We searched among 11 crystals of two elements for one with a volume per atom of 10.18 Å³, within 0.90 Å³, calculating the volume per atom with vdW-DF-cx in SIESTA for one candidate at a time.

The table below gives the known mean atomic mass for every candidate.

```
candidate    structure  mean atomic mass (u)
TlS          rock salt                118.22
PtTe2        CdI2 type                150.09
SbAs               R3m                 98.34
KI           rock salt                 83.00
CaF2          fluorite                 26.02
SiC           wurtzite                 20.05
HgSe       zinc blende                139.78
TaS2          P6_3/mmc                 81.69
HgTe       zinc blende                164.09
CdS           wurtzite                 72.23
BaC2              R-3m                 53.78
```

Among crystals of two elements, earlier results indicate that a higher mean atomic mass is mostly accompanied by a larger volume per atom. This relation was used to select the next candidate. We began with TlS, for which the calculation yields 24.31 Å³. This is above the target, so we turned to a crystal with a lower mean atomic mass, namely BaC2 (53.78 u), which gives 18.96 Å³. As the value lies above the target, the search continued with SiC, which has a lower mean atomic mass of 20.05 u and gives 10.60 Å³. This candidate is accordingly the crystal in question, which brought the search to an end.